Of 13 crystals of space group P3m1, I want the one whose band gap is 0.61 eV, within 0.08 eV. Calculations with PBEsol in CP2K are done for one candidate at a time. All structures had first been relaxed using r2SCAN. Each candidate's mean atomic mass is already available and appears in the table below.

```
candidate	mean atomic mass (u)
TaAl	104.0
Zn3SeS2	56.5
Mg3Cd3Te5Se	93.9
InAlSb2	96.3
ZnHgS2	82.5
TaNbN2	75.5
ZrSi7C8	24.0
ZrHfSnSe6	95.8
ZrHfSnS6	64.5
ZrHfSnO6	53.8
Ru3Mo2	99.0
AlGa4InSb6	95.9
ZrZnN2	46.2
```

The choice is guided by earlier results for crystals of space group P3m1. In these, crystals with a higher mean atomic mass mostly have a smaller band gap.

1. The first candidate is Ru3Mo2, and its band gap comes out as 0.00 eV.
2. That is too low, so the next candidate should have a lower mean atomic mass: ZnHgS2, with 82.5 u. It gives 0.15 eV.
3. The last two results, on a straight line, call for a mean atomic mass near 31.9 u. ZrSi7C8 comes closest with 24.0 u and gives 0.61 eV.

At 0.61 eV, ZrSi7C8 satisfies the target of 0.61 eV. In total, three runs were made.